Finding a set maximum gap near the Fermi level among point defects in crystals that contain aluminium

This entry searches 13 point defects in crystals that contain aluminium for one with a maximum gap near the Fermi level of 2.992 eV, within 0.100 eV. Candidates are calculated one by one with PBE+D3(BJ) in VASP 6.6.1. From earlier calculations, the candidates have the following values of distance to the site's neighbours.

```
candidate       crystal structure                                             defect  mean distance to neighbours (Å)
Al3InO6                        R3                         Sn-doped, cell of 40 atoms                             2.09
Al2Te3                         R3                                             25% Mg                             2.84
Al2SeS                        R3m                         Ge-doped, cell of 28 atoms                             2.46
InAlN2                       P3m1                          C-doped, cell of 48 atoms                             2.22
AlAsSe2S2                     P-4                         Si-doped, cell of 24 atoms                             2.22
Al4Se3S                      P3m1                                             25% Sn                             2.66
Al2Cu2Bi2S3Cl8             P6_3/m                         Sb-doped, cell of 34 atoms                             2.61
AlPS4                        P222                         Br-doped, cell of 24 atoms                             2.72
Al3AsP2                      P3m1                         Se-doped, cell of 48 atoms                             2.52
Al4Te2SeS                    P3m1                         Ge-doped, cell of 32 atoms                             2.54
Al2Se2BrCl                   Pmm2  6.25% Sb, −1.2% biaxial strain in the (001) plane                             2.68
Li2AlInS4                     I-4                         Ga-doped, cell of 32 atoms                             2.30
ZnAl2SiO6                   P-3m1                         Ga-doped, cell of 40 atoms                             2.04
```

For point defects in crystals that contain aluminium, earlier results indicate that the maximum gap near the Fermi level is mostly smaller where the distance to the site's neighbours is larger. The search uses this to decide which candidate to try.

First candidate: Al2Te3 with 25% Mg, with 0.405 eV. That is too low. So the next candidate has a smaller distance to the site's neighbours: Sn-doped Al3InO6, with 2.09 Å. It gives 3.066 eV. This is the one that was looked for, with the target of 2.992 eV met.